Using tblite at the GFN1-xTB level, I search for the pressure that brings the mean nearest-neighbour distance of Ru (hcp) to 2.664 Å, with a tolerance of 0.002 Å. Calculations were feasible at 0, 3, 6 and 9 GPa and at no other setting.

The initial run at 0 GPa gives a value of 2.687 Å. At this point my result was too high. It is known that pressure usually brings the atoms closer together, so the next setting I chose was 6 GPa, and it yielded 2.665 Å. This is close enough to 2.664 Å to meet the tolerance, and I stopped there.